This section finds the share of Lu replaced by Sc that gives LuOs2 (P6_3/mmc) a density of 14.442 g/cm³. The tolerance is 0.200 g/cm³. PBEsol calculations in VASP 6.6.1 are used. Runs are possible only at 0, 25, 50, 75 and 100 %.

We start at 0 %. The result is 18.054 g/cm³. The search started at an end of the range. That result is too high. The remaining settings all lie on one side. We run 25 % next and obtain 17.185 g/cm³. That moved toward the target but fell short. At 50 %, further on, the result is 16.297 g/cm³. We go further in the same direction, to 75 %. The result is 15.391 g/cm³. The direction was right, the step too short. We continue to 100 % and get 14.464 g/cm³. The result meets the target of 14.442 g/cm³ within the tolerance. The search ends after five runs.

All runs described above are listed here in order.

```
share replaced (%)  density (g/cm³)
0                            18.054
25                           17.185
50                           16.297
75                           15.391
100                          14.464
```